**Selection of a crystal with a given Debye temperature from crystals that contain magnesium**

Using SevenNet and SevenNet-0, the Debye temperature is calculated for candidates from a set of 10 crystals that contain magnesium, one at a time, until a value within 20 K of 637 K is found.

Known values of mean atomic mass for all candidates:

```
candidate	structure	mean atomic mass (u)
MgTiO3	R3c	24
CaMg2ZnCd2O6	Cm	40
MgSe	wurtzite	52
Mg2Sc3GaO8	R-3m	27
Mg3ZnO4	Pm-3m	25
Mg2Pb	antifluorite	85
Cs3Mg3Br7Cl2	C2/m	73
MgGeN2	R-3m	31
Mg3CdO4	P2/m	31
CaMgAsBr	Pmm2	55
```

Among crystals that contain magnesium, a higher mean atomic mass has mostly gone with a lower Debye temperature in earlier results. The next candidate is chosen on this basis.

Run 1, Mg2Pb: 180 K. Below target. Selecting a lower mean atomic mass: CaMg2ZnCd2O6, mean atomic mass 40 u, result 338 K. The value is too low. MgTiO3, with its lower mean atomic mass of 24 u, is calculated next and yields 627 K. With 627 K, MgTiO3 fulfils the condition, and the search ends after three runs.